This section identifies which of 11 crystals of space group P3m1 reaches a mean nearest-neighbour distance of 2.38 Å to within 0.03 Å. Each candidate is calculated in turn with AM05 in VASP 6.6.1.

Below, each candidate is listed with its known mean atomic mass.

| candidate | mean atomic mass (u) |
|---|---|
| Hg3Se2S | 132 |
| LuYO3 | 62 |
| NbAlCO | 37 |
| MgGeSe2 | 64 |
| MgZnSe2 | 62 |
| InAuSe2 | 117 |
| Al2PN | 25 |
| Al4Ni3Cu2Ru | 51 |
| AlCuAg | 66 |
| AlCuO2 | 31 |
| Zn3Se2S | 64 |

Earlier results for crystals of space group P3m1 link a higher mean atomic mass to a larger mean nearest-neighbour distance in most cases, and the candidates are chosen accordingly. For Hg3Se2S, the first candidate, the mean nearest-neighbour distance comes out as 2.61 Å. Being above the target, the result calls for a lower mean atomic mass. The next candidate, InAuSe2 at 117 u, gives 2.58 Å. To lower the result, we select AlCuAg, with a lower mean atomic mass of 66 u. Its value is 2.60 Å. The result for AlCuAg moved away from the target, against the rule of thumb, so the mean atomic mass is not the only factor. The search continues. Since the result exceeds the target, the next candidate has a lower mean atomic mass. This is NbAlCO (37 u), which gives 1.95 Å. Drawing a straight line through the last two points gives a mean atomic mass of about 56 u for the target. Al4Ni3Cu2Ru, with 51 u, is the nearest of those left and gives 2.39 Å. This matches the target of 2.38 Å, so the search ends with this crystal.